We want to find the biaxial strain in the (11-20) plane that brings the maximum zone-centre phonon frequency without LO shift of GaInAs2 (P3m1) to 234.4 cm⁻¹, within 0.7 cm⁻¹. The maximum zone-centre phonon frequency without LO shift is calculated with PET-MAD-S 1.6, using UPET 0.3.1. Only the settings -0.75, 0, +0.75 and +1.5 % can be used for the calculations.

We start at 0 %, which gives 242.7 cm⁻¹. Since the result is too high and the direction is not known from a single run, we try +0.75 %. This gives 238.2 cm⁻¹. Drawing a straight line through the last two results gives about +1.38 % for the target. The closest setting that can be run is +1.5 %. It gives 234.0 cm⁻¹. That is within the accepted range of the target, so the search finishes here.